Problem: which of 13 films with (110) faces has an electron affinity of 0.7 eV, within 0.1 eV? The electron affinity is calculated with SCAN in VASP, one candidate at a time. Before these calculations, the structures were relaxed with PBEsol.

Previous calculations provide the band gap of all candidates. They are collected in the following table.

| candidate | crystal structure | film | band gap (eV) |
|---|---|---|---|
| ScAlGaN3(110) | I4mm | 8.6 Å | 1.91 |
| InSb(110) | zinc blende | 13.9 Å | 0.58 |
| NaBS2(110) | P2_1/c | 8.5 Å | 2.39 |
| CsBr(110) | CsCl type | 12.0 Å | 4.72 |
| PtSnS4(110) | Imma | 10.2 Å | 0.82 |
| Sc2AlGaN4(110) | P4/mmm | 6.5 Å | 0.60 |
| Sc4AlN5(110) | C2/m | 8.8 Å | 1.00 |
| Na2ZnGeO4(110) | C222_1 | 10.9 Å | 3.18 |
| SrS(110) | – | 8 Å, Sr at the surface | 2.75 |
| Mg2Si(110) | antifluorite | 11.2 Å | 0.54 |
| SrSnS2(110) | – | 8 Å, Sn at the surface | 1.22 |
| Ga2Cu2Te3S(110) | – | 8 Å, S at the surface | 1.10 |
| Y2ScInN4(110) | P4mm | 11.9 Å | 1.34 |

Earlier results for films with (110) faces show that those with a larger band gap mostly have a smaller electron affinity. This guides the choice of the next candidate. For Ga2Cu2Te3S(110), the first candidate, the calculated electron affinity is 4.0 eV. Since the value exceeds the target, we move to a larger band gap and take CsBr(110), whose band gap is 4.72 eV. The result is 0.7 eV. The tolerance is met, and the search ends with this crystal.